Calculations with PBEsol in SIESTA determine at which biaxial strain in the (10-10) plane the band gap of NaNbS2 (P6_3/mmc) reaches 0.549 eV within 0.009 eV. The accessible settings are limited to -3, -1.5, 0, +1.5 and +3 %.

The first run, at 0 %, gives 0.599 eV. The value is too high. Since a single run gives no direction, a second run follows at +1.5 %, giving 0.544 eV.

This is within tolerance of the target, and the search ends. Between the runs, interpolation gives about +1.36 % for exactly 0.549 eV.